Search over biaxial strain in the (001) plane for Al2Ga3InN6 (Cm). Target volume per atom: 11.517 Å³ within 0.030 Å³. Each run is a PBEsol calculation in VASP. The available settings are -1, 0, +1 and +2 %. No others can be run.

At 0 %, the first calculation gives 11.670 Å³. The result is too high. From physics, stretching a crystal usually gives it more volume. That points to -1 % as the next setting. -1 % gives 11.501 Å³. The target was 11.517 Å³. This result is within the tolerance. No further runs are needed. An interpolated estimate for exactly 11.517 Å³: about -0.91 %.